## Finding the pressure at which Sn2SeS3 (Cm) reaches a target minimum direct gap

For Sn2SeS3 (Cm), we look for the pressure that gives a minimum direct gap of 1.08 eV within 0.01 eV. Each run is a calculation with r2SCAN+rVV10 in VASP 6.6.1. Calculations can be carried out only at the following settings: 0, 1.5, 3 and 6 GPa.

The first run, at 0 GPa, gives 1.14 eV. An initial value above the target, obtained at the limit of the range, left settings on only one side to try. Next was 3 GPa: 1.08 eV. This agrees with the target of 1.08 eV within the tolerance, which concludes the search after two runs.